Setting biaxial strain in the (0001) plane to obtain a target in-plane stress for Ca6MgTl (R-3m)

The aim was to find the biaxial strain in the (0001) plane at which the in-plane stress of Ca6MgTl (R-3m) reached -0.571 GPa, within 0.100 GPa. Calculations with SevenNet-l3i5 in SevenNet 0.13.0 were used to answer this. Only the settings -3, -1.5, +1.5 and +3 % were available for the runs.

The first run, at +3 %, gave 1.131 GPa. Because more stretching needs more tensile stress, a result that was too high indicated which side to search next. The workflow ran +1.5 % and obtained 0.588 GPa.

A straight line through the last two runs reached the target at about -1.7 %. The nearest setting available was -1.5 %, which gave -0.609 GPa. This value was accepted as within the tolerance, which ended the search.

The runs are tabulated below in the order in which they were performed.

| strain (%) | in-plane stress (GPa) |
|---|---|
| 3 | 1.131 |
| 1.5 | 0.588 |
| -1.5 | -0.609 |